# Selecting from crystals of space group Im-3 that contain lead by maximum atomic spin moment

Which of 12 crystals of space group Im-3 that contain lead reaches a maximum atomic spin moment of 7.08 μB, within 0.20 μB? We answer this with PBE+U in VASP 6.6.1, calculating one candidate at a time. Each candidate already has a volume per atom from earlier calculations. The table collects these values.

```
candidate    volume per atom (Å³)
Ti4Ni3PbO12                  10.7
Mn7PbO12                     10.8
Gd12Ni6Pb                    25.4
EuOs4Pb12                    29.0
Cr3Sn4PbO12                  12.4
Ni3Sn4PbO12                  12.0
Eu12Rh6Pb                    30.6
Mn3Cr4PbO12                  10.6
Mn3Ni4PbO12                  10.2
Mn4Cr3PbO12                  10.8
Eu12Co6Pb                    30.6
Gd12Co6Pb                    25.1
```

This trend holds for crystals of space group Im-3 that contain lead in earlier results: as the volume per atom gets larger, the maximum atomic spin moment mostly gets larger. It guides which candidate comes next.

1. For Mn3Ni4PbO12, the first candidate, the calculation yields 3.89 μB.
2. That is too low, so the next candidate has a larger volume per atom: Gd12Co6Pb, at 25.1 Å³. It gives 7.00 μB.

This crystal meets the target, and the search ends.